## Finding the strain along [0001] under uniaxial stress at which SiGe (P3m1) reaches a target volume per atom

Sought: the strain along [0001] under uniaxial stress that brings the volume per atom of SiGe (P3m1) to 22.113 Å³, within 0.020 Å³. Each run uses PET-OMat-S in UPET. The available settings are -0.75, 0, +0.75 and +1.5 %. No other setting can be run.

At 0 %, the first calculation gives 21.977 Å³.

It is known that stretching a crystal usually gives it more volume. Because the current value is too low, the next run used +0.75 % and obtained 22.099 Å³. Since the result is within the tolerance, the search ends.